Among 11 crystals of space group P2/m, we look for one with a density of states near the Fermi level of 0.576 states/eV per atom ± 0.030 states/eV per atom. Candidates are calculated one by one with LDA in GPAW 26.7.0. Before these calculations, each structure was relaxed with PBE.

Known beforehand is the mean atomic mass of every candidate:

```
candidate   mean atomic mass (u)
FeCoNi                      57.8
Fe2CoPt                     91.4
IrMoTe2Se2                 116.9
TaNbMo2                    116.4
Co3NiTe4                    93.2
BaCaCd4Sb4                 111.4
Fe2NiPt                     91.4
Zn3Pt4Sn3                  133.3
Co3PtTe4                   110.3
OsMoTe2Se2                 116.6
TaWMo2                     139.2
```

For crystals of space group P2/m, a higher mean atomic mass has mostly gone with a lower density of states near the Fermi level in earlier results, and the choice follows this.

1. The first candidate is Fe2NiPt. Its density of states near the Fermi level comes out as 0.917 states/eV per atom.
2. Too high, so next a crystal with a higher mean atomic mass: TaNbMo2, at 116.4 u. It gives 0.681 states/eV per atom.
3. Drawing a straight line through the last two results gives a mean atomic mass of about 127.5 u. The closest remaining crystal is Zn3Pt4Sn3, at 133.3 u, with 0.287 states/eV per atom.
4. A straight line through the last two results puts the target at a mean atomic mass of about 120.9 u. Of those left, IrMoTe2Se2 (116.9 u) is nearest and gives 0.561 states/eV per atom.

With this result the target 0.576 states/eV per atom is met, and this crystal is the answer.